**Search over share of Te replaced by Se for a target formation energy in Cd2Pb3Te5 (C2/m)**

At which share of Te replaced by Se does the formation energy of Cd2Pb3Te5 (C2/m) come to -0.473 eV/atom, within 0.007 eV/atom? Calculations with SevenNet-0 in SevenNet 0.13.0 give the answer. Calculations are available only at the following settings: 0, 20, 60, 80 and 100 %.

Starting at 20 %, we obtain -0.415 eV/atom. That is too high, and one run alone does not show which way to go, so a second run is made at 0 %. It gives -0.387 eV/atom. The last two runs, joined by a straight line, point to about 61 %. The nearest available setting is 60 %. It gives -0.476 eV/atom. The result lies within the tolerance, and no further runs are needed.